The aim is to locate the biaxial strain in the (10-10) plane for which the volume per atom of MgZn7O8 (R3m) comes to 12.303 Å³ within 0.009 Å³, using PBE in VASP. Keep in mind that the available settings are limited to -1.5, -1, -0.5 and 0 %.

Starting at -1.5 %, the calculation yields 12.187 Å³. Because stretching a crystal usually gives it more volume, a result that is too low points toward -1 %. Running that setting gives 12.247 Å³. From a straight line through the last two runs, the target should be met at around -0.53 %. The closest setting is -0.5 %, and it gives 12.307 Å³. The result is within the tolerance, which ends the search after three runs.